**Finding a crystal with a target band gap among crystals of space group C2**

Here the search runs over crystals, not settings: 13 crystals of space group C2, each calculated in turn with PBEsol in GPAW, until one has a band gap of 4.701 eV within 0.200 eV. We start from the formation energy values of the candidates, which come from earlier calculations:

```
candidate    formation energy (eV/atom)
TaAlAs                           -0.304
TaNbP2                           -1.076
Ge2SeS3                          -0.315
MgIn2Se2S2                       -0.766
AlGa3InAs5                       -0.302
GePb2O6                          -1.092
SiC                               0.417
Lu2NbVO8                         -3.086
V2MnCuS7                         -0.477
ScAlCdTe2S2                      -0.844
Nb2ZnCdSe7                       -0.417
ZrHfO4                           -3.168
LaAlSi2O7                        -3.000
```

Among crystals of space group C2, a higher formation energy mostly goes with a smaller band gap, according to earlier results. This helps us choose.

The calculation for Nb2ZnCdSe7, the first candidate, gives 0.320 eV.

This lies below the target. A crystal with a lower formation energy comes next, namely ZrHfO4 (-3.168 eV/atom), and the result is 4.746 eV.

That matches 4.701 eV closely enough, and we have found our crystal.